Using MACE-MPA-0 in MACE, we searched among 13 crystals that contain oxygen for one whose elastic constant C13 is 94.0 GPa, allowing a deviation of 4.0 GPa, and calculated the candidates one by one. As a starting point, the volume per atom of each candidate, obtained in earlier calculations, is given in the table below.

| candidate | structure | volume per atom (Å³) |
|---|---|---|
| Hf2SnPbO6 | P4/mmm | 14.3 |
| AlBi3O6 | R3 | 14.7 |
| Mg3Cu4O7 | R3m | 11.9 |
| CdGeCO | P3m1 | 15.2 |
| YNbSiGeO8 | I-4m2 | 12.0 |
| BaNb2SnO6 | P4/mmm | 14.1 |
| CaLa2MnO6 | R-3 | 13.4 |
| Li16Nb2P8O | R-3 | 16.0 |
| Sr2LaRuO6 | R-3 | 15.1 |
| ZnAu2O4 | I4_1/amd | 14.7 |
| SnSiO4 | P-42_1m | 10.2 |
| MgCu4O5 | I-4 | 11.8 |
| GaInO3 | R3c | 11.4 |

Within crystals that contain oxygen, earlier results show the volume per atom and the elastic constant C13 moving in opposite directions for the most part, with a larger volume per atom mostly meaning a lower elastic constant C13, and this informed the order of the search.

Our starting point was Sr2LaRuO6, for which the calculation gave 74.0 GPa.

As that fell short of the target, BaNb2SnO6 followed, a crystal with a smaller volume per atom (14.1 Å³), and it gave 120.0 GPa.

Since the value lay above the target, the next candidate was AlBi3O6, which has a larger volume per atom of 14.7 Å³, and its calculation returned 43.8 GPa.

A linear estimate from the latest two points places the target at a volume per atom of about 14.3 Å³, and Hf2SnPbO6, whose volume per atom of 14.3 Å³ is closest among those left, gave 97.0 GPa.

This is the crystal that was sought, so the search ended here after four runs.